This section searches 8 crystals that contain niobium for one with a band gap of 1.5 eV within 0.1 eV. Each candidate's band gap is calculated in turn with r2SCAN, using GPAW. The geometries used here are not relaxed with the same method as the properties. They come from an earlier relaxation with PBEsol.

The table below lists the known mean atomic mass of each candidate.

| candidate | mean atomic mass (u) |
|---|---|
| TaNbC2 (P4/mmm) | 74.47 |
| NbCu3Se3S (R3m) | 69.06 |
| K2TaNbO6 (Pmm2) | 44.80 |
| Nb2CoCuSn2 (P3m1) | 90.95 |
| NbSi2 (I4/mmm) | 49.69 |
| LiNbS2 (P6_3/mmc) | 40.99 |
| TaNbO5 (Pmc2_1) | 50.55 |
| Sc2TaNbO8 (P1) | 40.98 |

Earlier results for crystals that contain niobium show that those with a higher mean atomic mass mostly have a smaller band gap, and this guides the choice of candidates.

1. First to be calculated is K2TaNbO6, with a band gap of 2.4 eV.
2. With the value above the target, a candidate with a higher mean atomic mass is needed, and TaNbO5 (50.55 u) gives 3.1 eV.
3. TaNbO5 does not follow the expected trend: its result is further from the target. The mean atomic mass alone is therefore not a reliable guide, and the search carries on. Since the result is above the target, TaNbC2 is chosen next for its higher mean atomic mass of 74.47 u. Its result is 0.0 eV.
4. This is too low, so a crystal with a lower mean atomic mass comes next: NbCu3Se3S, whose mean atomic mass is 69.06 u. It gives 1.5 eV.

This is the crystal that was sought, and the search ends here.